The task is to find the biaxial strain in the (100) plane at which CdP2 (Pna2_1) has a mean nearest-neighbour distance of 2.304 Å, to within 0.001 Å, using calculations with r2SCAN in VASP. The calculations in this exercise can only be run at the following settings: -1, 0, +1 and +2 %.

At 0 %, where we start, the calculation gives 2.295 Å.

Since the value is too low and stretching a crystal usually moves its atoms apart, there is no need to test settings on the other side. The next run, at +2 %, produces 2.304 Å.

The result is within the accepted tolerance, so we can stop.